Let me now determine at which biaxial strain in the (010) plane the mean nearest-neighbour distance of NiGe (Pnma) equals 2.3292 Å to within 0.0005 Å. I calculate it with PBEsol, running the unnamed code. The runs I have available cover -0.8, 0, +0.8 and +1.6 % and nothing in between.

My first calculation is at +0.8 %. It gives 2.3253 Å. I have a value that is too low. Because stretching a crystal usually moves its atoms apart, the next setting to try is +1.6 %, and it yields 2.3292 Å. This is near enough to 2.3292 Å, and the search is finished.